There are 9 silver-doped crystals to choose from. We want a substitution energy of 1.20 eV, with a tolerance of 0.06 eV. UPET 0.3.1 computes one candidate at a time with PET-OMat-S. The table gives the distance to the site's neighbours for each candidate. These values come from earlier calculations.

```
candidate   crystal structure                                                             defect  mean distance to neighbours (Å)
Al2CdSO3                 R-3m                                         Ag-doped, cell of 28 atoms                           2.2588
CoNiSi4                  R-3m                                         Ag-doped, cell of 24 atoms                           2.5028
MgW                      Cmmm  Ag-doped, −1% biaxial strain in the (010) plane, cell of 36 atoms                           2.9705
Ti2Ni            antifluorite                                         Ag-doped, cell of 24 atoms                           2.7222
MnZnS2                   P3m1                                         Ag-doped, cell of 36 atoms                           2.5181
Pd2Si                   P-62m                                         Ag-doped, cell of 27 atoms                           2.5608
CuPt7                   Fm-3m                                         Ag-doped, cell of 32 atoms                           2.8345
CdSnPb4Te6              P-3m1                                         Ag-doped, cell of 36 atoms                           3.1021
NiPdSi2                Pmn2_1                                         Ag-doped, cell of 32 atoms                           2.6539
```

Earlier results for silver-doped crystals show a pattern. Those with a larger distance to the site's neighbours mostly have a lower substitution energy. This guides the choice. First candidate: Ag-doped MgW, with a substitution energy of 0.04 eV. Too low. The next candidate needs a smaller distance to the site's neighbours. We take Ag-doped NiPdSi2, at 2.6539 Å. The result is 2.09 eV. Draw a straight line through the last two points. It meets the target near a distance to the site's neighbours of 2.7914 Å. Ag-doped CuPt7 is closest, at 2.8345 Å, and yields 0.47 eV. A straight line through the last two results puts the target at a distance to the site's neighbours of about 2.7531 Å. Among those left, Ag-doped Ti2Ni comes nearest, at 2.7222 Å. It gives 1.68 eV. Final step: no candidate qualifies. The results so far call for a distance to the site's neighbours between 2.7222 Å and 2.8345 Å. The search rule points to the same range. None of the candidates not yet tried lies there. Of all four runs, the closest result was 1.68 eV, for Ag-doped Ti2Ni.